Which of 11 crystals that contain cobalt has a density of states near the Fermi level of 1.031 states/eV per atom within 0.030 states/eV per atom? To answer this, candidates were calculated one after another using PBE+D2 as implemented in Quantum ESPRESSO. Prior to these calculations, the geometries were optimised with PBEsol. For all candidates, the mean atomic mass is available beforehand, as listed below.

| candidate | structure | mean atomic mass (u) |
|---|---|---|
| Co8SiN | P-42m | 51.4 |
| Al4Co | I4/m | 33.4 |
| CoCu2 | CdI2 type | 62.0 |
| SrZrCo4Ge4 | C2/m | 70.5 |
| FeCo | CsCl type | 57.4 |
| CoRu7 | Im-3m | 95.8 |
| CoNiSi4 | R-3m | 38.3 |
| CoNi2Ru | R-3m | 69.3 |
| CaCo2P2 | I4/mmm | 44.0 |
| Co8GeN | P-42m | 55.8 |
| CoAg2 | CdI2 type | 91.6 |

Among crystals that contain cobalt, a higher mean atomic mass has in earlier results mostly gone with a higher density of states near the Fermi level. The selection of candidates was guided accordingly.

1. The first calculation, for Al4Co, yields a density of states near the Fermi level of 0.469 states/eV per atom.
2. The value lies below the target. The next candidate, Co8GeN, has a higher mean atomic mass of 55.8 u and yields 1.040 states/eV per atom.

The search thus ends with this crystal, whose value agrees with the target of 1.031 states/eV per atom within the tolerance.